Tuning the volume per atom of ZrTaNbN3 (Imm2) through the biaxial strain in the (001) plane

In this section I look for the biaxial strain in the (001) plane that brings the volume per atom of ZrTaNbN3 (Imm2) to 11.06 Å³, within 0.02 Å³, with calculations done in VASP 6.6.1 at the r2SCAN level. Only the settings -1.2, 0, +1.2 and +2.4 % were available for the runs.

At 0 %, the first calculation gives 11.19 Å³. It is known that stretching a crystal usually gives it more volume. As the current value was too high, this pointed towards -1.2 %, and that run returned 11.07 Å³. This meets the target of 11.06 Å³ within the tolerance, which brought the search to an end.